We looked for the biaxial strain in the (010) plane at which the volume per atom of AuSn4 (Ccce) comes to 25.790 Å³, allowing a tolerance of 0.020 Å³. Each run used r2SCAN in VASP. Calculations are available only at the following settings: -0.75, 0, +0.75 and +1.5 %.

The first run, at 0 %, gives 25.535 Å³. The value so far is too low. Since stretching a crystal usually gives it more volume, the next setting to try is +1.5 %, which gives 25.794 Å³. That meets the target within the tolerance, which ends the search after two runs.